Finding the biaxial strain in the (001) plane at which BaSrCuO3 (Imm2) reaches a set volume per atom

This search finds the biaxial strain in the (001) plane that gives BaSrCuO3 (Imm2) a volume per atom of 15.48 Å³, within 0.04 Å³. Each run is a SevenNet-0+D3(BJ) calculation in SevenNet. The accessible settings are limited to -2, -1, 0, +1 and +2 %.

Run one, at +2 %: 16.31 Å³. It is known that stretching a crystal usually gives it more volume. The value so far is too high, so the search continues with +1 %, which yields 16.09 Å³.

Drawing a straight line through the last two points puts the target near -1.8 %. At -2 %, the nearest available setting, the value is 15.47 Å³. This matches the target within the tolerance. The search ends here, after three runs.